The task is to find the share of Ga replaced by Al at which Ga3SbAs2 (Imm2) has a lattice parameter b of 12.5222 Å, to within 0.0020 Å. Calculations with PBE, run in GPAW, are used for this. The admissible settings are 0, 33.3, 50, 83.3 and 100 %, and no values between them are computed.

We begin at 0 %, which yields 12.5538 Å. An extreme setting was used first, and the value it produced is above the target. Because no setting lies further out, the search proceeds inward to 50 %, which gives 12.5223 Å. This is within the tolerance, so the search ends.